At what pressure does the volume per atom of SnC5N8 (I-4) reach 8.18 Å³, within 0.03 Å³? Calculations with PBEsol in VASP 6.6.1 answer this question. Only the settings 0, 3, 6 and 9 GPa can be computed.

The search starts at 3 GPa, where the value is 8.53 Å³. The current value is too high. Since pressure lowers the volume per atom, the setting should move accordingly. The next run uses 9 GPa. Its value is 8.20 Å³. This meets the target of 8.18 Å³ within the tolerance. The search stops after two runs.